For NbCu3S4 (P-43m), we look for the share of S replaced by Se that gives a band gap of 1.836 eV, accepting a deviation of 0.020 eV. The runs are done with GPAW at the r2SCAN level. Structural relaxation was done beforehand, with PBEsol. In this protocol, the allowed settings are fixed to 0, 25, 50, 75 and 100 %. Intermediate settings cannot be run.

We start at 25 % and obtain 1.724 eV. That is too low. With one run we cannot tell which way to go, so a second run is made at 75 %. It gives 1.544 eV. The last step took us further from the target. Going to the other side, at 0 %, gives 1.833 eV. This lies within the tolerance around the target of 1.836 eV, so the search ends after three runs.